Problem: which of 11 crystals that contain boron has an effective hole mass of 0.34 mₑ, within 0.02 mₑ? The effective hole mass is calculated for one candidate at a time with r2SCAN in VASP 6.6.1. The crystal structures used here had previously been relaxed with PBEsol. From earlier calculations we already have the band gap for every candidate:

```
candidate       band gap (eV)
LaB2ClO4 (P-1)            5.3
In2BP3 (I-4m2)            0.5
Ga3BP4 (R3m)              1.0
InBN2 (P-4m2)             1.1
Al2BP3 (I-4m2)            1.1
AlGa3B2N6 (Cm)            3.3
AlGa2BN4 (Pm)             3.4
Al2GaBN4 (Pm)             4.2
B3Sb2As (Imm2)            0.8
ScBAsP (R3m)              0.5
In3BN4 (P3m1)             0.4
```

Among crystals that contain boron, earlier results show that the effective hole mass is mostly larger where the band gap is larger. This rule guides the search.

A first calculation on AlGa3B2N6 returns 0.67 mₑ.

Too high, then. Next is InBN2, whose band gap of 1.1 eV is smaller, and it yields 0.35 mₑ.

Here we have found the crystal in question, and no further run is needed.